Setting the strain normal to the plane of MgZn2O3 (Cm) through the biaxial strain in the (001) plane

For MgZn2O3 (Cm), the aim is to find the biaxial strain in the (001) plane at which the strain normal to the plane becomes -2.56 %, within 0.20 %. This was done with rigid-ion Morse, using LAMMPS. I should say that runs are possible at -1.6, -0.8, +0.8 and +1.6 % and at nothing in between.

Starting at -1.6 %, the result was 2.13 %. Up to now the value is too high. It is known that a crystal that is stretched in a plane usually gets thinner across it. Following that, the search moves on to -0.8 %, where the result is 1.12 %. The linear estimate from the two latest runs is about +2.11 %. At +1.6 %, the nearest setting available, the result was -2.65 %. This result is close enough to -2.56 %, so no further runs are needed. The search took three runs in total.